Goal: find the biaxial strain in its plane at which As2Se3 (single layer) has a band gap of 1.545 eV (±0.010 eV). All runs used PBEsol in VASP. Runs are only available at 0, +0.8, +1.6 and +2.4 %.

At 0 % the result is 1.375 eV. +1.6 % comes next, because the first run sat at the limit of the settings and fell short, leaving only one side. It gives 1.514 eV. Not far enough yet. Going further, to +2.4 %, gives 1.571 eV. Neither +1.6 % nor +2.4 % gets within the tolerance of the target, although 1.545 eV lies between their results and no setting exists between them. +2.4 % is closest with 1.571 eV, and interpolating between the two gives about +2.04 %.